## Determination of the biaxial strain in the (001) plane required for a target volume per atom in BaEuHfTiO6 (F-43m)

Calculations at the CHGNet 0.3.0+D3(BJ) level with the chgnet package were used to find the biaxial strain in the (001) plane for which the volume per atom of BaEuHfTiO6 (F-43m) equals 13.232 Å³ to within 0.030 Å³. The search is limited to the values -3, -2, -1 and 0 %, at which calculations can be performed.

The first calculation, performed at -2 %, yielded 12.984 Å³. The value obtained so far was too low. Since stretching a crystal usually gives it more volume, the search moved to 0 %, which gave 13.298 Å³. Since the target is bracketed by the runs at -2 % and 0 %, a run at -1 %, between the two, was performed, yielding 13.140 Å³. The search ends without a suitable setting. The target of 13.232 Å³ lies between the results for the neighbouring settings -1 % and 0 %, but neither of them is within the tolerance. The closest result, 13.298 Å³, is obtained with 0 %. Linear interpolation between the two results places the target at approximately -0.4 %.